At what thickness of a film with (010) faces does NiCu2 (Immm) get a density of states near the Fermi level of 0.84 states/eV per atom, within 0.01 states/eV per atom? Calculations with vdW-DF-cx in SIESTA answer that. Structures came from an earlier relaxation with r2SCAN. As for the grid, it covers 3.5, 7, 10.6 and 14.1 Å and nothing in between, since no other settings could be run.

At 14.1 Å, the first calculation comes out at 0.75 states/eV per atom. With the first run at the end of the range already too low, the search could only move one way. Running 7 Å gave 0.84 states/eV per atom. That is within tolerance of the target, so the search stops here.